The strain normal to the plane of SrHfO3 (Imma) is to be brought to -0.888 %, within 0.200 %, by varying the biaxial strain in the (001) plane. Each run is a PET-MAD-S 1.6 calculation in UPET 0.3.1. Only the settings -3, -1.5, +1.5 and +3 % are available for runs.

First run: +3 %, giving -1.974 %. So far the value is too low, and a crystal that is stretched in a plane usually gets thinner across it. Hence the next run uses -1.5 %. Result: 0.967 %. Drawing a straight line through the last two results puts the target near +1.3 %. The run at +1.5 %, the nearest setting, gives -0.987 %. This matches the target of -0.888 % within the tolerance, so the search ends after three runs.